# Which strain along [100] under uniaxial stress gives MoO3 (P2_1/m) the wanted minimum direct gap

The target is a minimum direct gap of 2.62 eV for MoO3 (P2_1/m), within 0.05 eV, and the setting to find is the strain along [100] under uniaxial stress. The runs used rev-vdW-DF2 in VASP. Settings other than -3, -1.5, 0, +1.5 and +3 % cannot be run.

Starting at +3 % gives 3.00 eV. With the first run at the limit of the range giving a value that was too high, every remaining setting lies on one side of it. Next in line was 0 %, which gave 2.63 eV. This lies within the tolerance of the target, which ends the search.